**Finding the share of Ba replaced by Sr that gives BaS (rock salt) a chosen Debye temperature**

For BaS (rock salt), which share of Ba replaced by Sr gives a Debye temperature of 285.39 K, within 8.00 K? We answer this with calculations in UPET 0.3.1, using PET-OMAD-S. A run may be requested at 0, 25, 75 and 100 %, but not at any other setting.

The first run, at 0 %, gives 243.09 K.

With the first run already at an end of the range and its value too low, there was just one direction left to go. Moving that way to 25 % gave 260.24 K.

Drawing a straight line through the last two results, we expect the target at about 62 %. The nearest setting we can use is 75 %. It gives 299.62 K.

The search ends without a setting that fits. Between 25 % and 75 %, which sit next to each other among the available settings, the results bracket 285.39 K but both miss the tolerance. The nearer one is 75 %, giving 299.62 K, and a straight-line estimate places the target at about 57 %.